Searching among crystals of space group P4/mmm for a crystal with a chosen maximum zone-centre phonon frequency without LO shift

The search covers 13 crystals of space group P4/mmm and looks for a maximum zone-centre phonon frequency without LO shift of 660.88 cm⁻¹, allowing 20.00 cm⁻¹. Candidates are calculated singly with PBEsol, using VASP.

Already known for every candidate, the mean atomic mass is given in the following table.

| candidate | mean atomic mass (u) |
|---|---|
| CsRbI2 | 118 |
| InAuSn2 | 137 |
| HfNbC2 | 74 |
| CuIr | 128 |
| TiVC2 | 31 |
| HfSnO4 | 60 |
| SrCaPBr | 60 |
| Ca2TaAlO6 | 38 |
| KLaSn2O6 | 51 |
| Ni4Cu5Pt | 75 |
| GaInP2 | 62 |
| NaPbO2 | 66 |
| Al2CuPt | 78 |

The choice is guided by earlier results for crystals of space group P4/mmm, where the maximum zone-centre phonon frequency without LO shift is mostly lower when the mean atomic mass is higher.

The first calculation, for HfNbC2, yields 628.62 cm⁻¹. With the last result too low, NaPbO2 is chosen next for its lower mean atomic mass of 66 u. Its calculation gives 419.35 cm⁻¹. For NaPbO2 the value moved away from the target, which the rule of thumb did not predict. The mean atomic mass therefore does not decide the outcome alone, and the search continues. With the last result too low, TiVC2 is chosen next for its lower mean atomic mass of 31 u. Its calculation gives 696.69 cm⁻¹. From the last two points, a linear estimate suggests a mean atomic mass of roughly 36 u. The candidate nearest to this is Ca2TaAlO6, with 38 u, and its result is 819.77 cm⁻¹. Here the rule of thumb fails: Ca2TaAlO6 moves the result away from the target, showing that the mean atomic mass alone does not determine it. The workflow continues with another candidate. Since the result lies above the target, a crystal with a higher mean atomic mass is taken next: HfSnO4, at 60 u, which gives 660.86 cm⁻¹. With this value the crystal meets the requirement, and no further candidates need to be calculated.